The aim was to find which of 9 crystals of space group Cm had a density of 4.6 g/cm³, within 0.2 g/cm³. The density was calculated with PET-OMAD-S in UPET for one candidate at a time. The mean atomic mass of each candidate was already known and is listed in the following table.

```
candidate,mean atomic mass (u)
Y2Sc2Al3N7,32
TaW3Si7Ge,83
AlIn5As3P3,77
Zn3CdSeS3,60
CdCu2SnTeS3,73
Al5InP6,36
TaNb2VS10,53
Bi3SbTe3Se3,137
TaAl7CuW2,73
```

The choice of candidates was guided by earlier results for crystals of space group Cm, in which the density was mostly higher where the mean atomic mass was higher.

1. TaW3Si7Ge was calculated first, and its density was found to be 10.0 g/cm³.
2. The value lay above the target, so the search moved to a lower mean atomic mass. For Y2Sc2Al3N7, with 32 u, the calculation gave 4.7 g/cm³.

This result identified the crystal that had been sought, after two runs.